## Finding a target band gap among crystals that contain lead

Which of these 12 crystals that contain lead reaches a band gap of 3.0 eV within 0.1 eV? Running them in turn with G0W0@r2SCAN in VASP 6.6.1. Before these runs, all structures were relaxed with r2SCAN. Table of candidates with their known mean atomic mass:

```
candidate         structure  mean atomic mass (u)
PbTiO3     cubic perovskite                  60.6
SnPbO3     cubic perovskite                  74.8
Ge4PbO9                  C2                  45.8
Cd2PbSe3               P3m1                 111.5
TlPbI3                 Pnma                 158.5
PbS             zinc blende                 119.6
HfPbO3     cubic perovskite                  86.7
ScTaPb2O6              Pmm2                  73.6
PbSe2                  Pbcn                 121.7
PbS2                 I4/mcm                  90.4
TlPbCl3                Pnma                 103.6
Hg3PbS4               P-43m                 117.2
```

For crystals that contain lead, a higher mean atomic mass mostly goes with a smaller band gap. That is from earlier results. We use it to pick the next candidate.

Run 1 is PbTiO3. Its band gap comes out at 3.2 eV. Over target, so higher mean atomic mass next. Candidate ScTaPb2O6, mean atomic mass 73.6 u. Result: 3.3 eV. ScTaPb2O6 breaks the trend. Cannot rely on mean atomic mass alone. Search goes on. Over target, so higher mean atomic mass next. Candidate SnPbO3, mean atomic mass 74.8 u. Result: 3.0 eV. This crystal is the one we wanted. Search done after three runs.